Calculations with PBE in VASP are used to find the biaxial strain in the (001) plane at which the volume per atom of AlPtW6 (Pm-3) equals 15.81 Å³ to within 0.02 Å³. Within this work, runs are possible at 0, +0.5, +1 and +1.5 % and at no other settings.

The first run, at +0.5 %, gives 15.94 Å³. It is known that stretching a crystal usually gives it more volume. With the present value too high, the next run therefore uses 0 %, which yields 15.82 Å³. With this value inside the tolerance, the search is complete after two runs.